At which pressure does the density of Sn (diamond) reach 5.9 g/cm³, within 0.1 g/cm³? This is answered by calculations with PBE in the unnamed code. The possible settings for a run are limited to -2, -1, 0, 0.9, 2.1, 4.5, 9, 15, 22.5 and 30 GPa, so the answer has to be found among these values.

At 0 GPa, the starting point, the calculation gives 5.3 g/cm³. The value so far is too low. Since pressure raises the density, the next run moves to 0.9 GPa, which gives 5.5 g/cm³. A linear estimate from the last two points puts the target near 2.70 GPa, so the run is made at 2.1 GPa, the closest setting available, and gives 5.6 g/cm³. Assuming a straight-line dependence through the last two runs, the target would be met at about 5.70 GPa. At 4.5 GPa, the nearest available setting, the result is 5.9 g/cm³. This value satisfies the tolerance, so the protocol stops at this point.

The table below lists all runs described above, in the order in which they were carried out.

| pressure (GPa) | density (g/cm³) |
|---|---|
| 0 | 5.3 |
| 0.9 | 5.5 |
| 2.1 | 5.6 |
| 4.5 | 5.9 |